The task is to find, among 12 crystals of three elements, a crystal whose Fermi velocity is 2.0 ×10⁵ m/s within 0.1 ×10⁵ m/s. Each candidate is calculated in turn with LDA, using FLEUR MaX-R8.1. All calculations start from structures that had been relaxed with PBE+D3(BJ). Known values of the mean atomic mass for the candidates are listed here.

| candidate | mean atomic mass (u) |
|---|---|
| SnSeS (R3m) | 77 |
| TaPF (P3m1) | 77 |
| AuBiS2 (P3m1) | 118 |
| VAsBr (P3m1) | 69 |
| TiTeS (P3m1) | 69 |
| TiSeS (R3m) | 53 |
| NiPtTe2 (R3m) | 127 |
| TaSbF (P3m1) | 107 |
| TaSbI (P3m1) | 143 |
| NbSeS (R3m) | 68 |
| InAuO2 (P4mm) | 86 |
| ZrTeSe (P3m1) | 99 |

Guide for the search: in earlier results for crystals of three elements, a higher mean atomic mass mostly came with a higher Fermi velocity.

First comes NiPtTe2, whose Fermi velocity is 7.0 ×10⁵ m/s. This is too high, so the next candidate has a lower mean atomic mass: TiSeS, at 53 u. It gives 2.0 ×10⁵ m/s. That meets the tolerance. The search ends here after two runs.